# Search over biaxial strain in the (0001) plane for a wanted mean nearest-neighbour distance of CuAgCl2 (P3m1)

The mean nearest-neighbour distance of CuAgCl2 (P3m1) is to reach 2.387 Å within 0.002 Å. The biaxial strain in the (0001) plane needed is found by calculations with AM05 in SIESTA 5.4.2. Calculations can be run at 0, +1.2, +2.4 and +3.6 % and at no other settings.

Run 1 at 0 %: 2.376 Å. The value so far is too low. Since stretching a crystal usually moves its atoms apart, the next setting is +2.4 %, which gives 2.398 Å. A straight line through the last two runs reaches the target at about +1.2 %. The nearest available setting, +1.2 %, gives 2.387 Å. The search is complete after three runs, as this result lies within tolerance.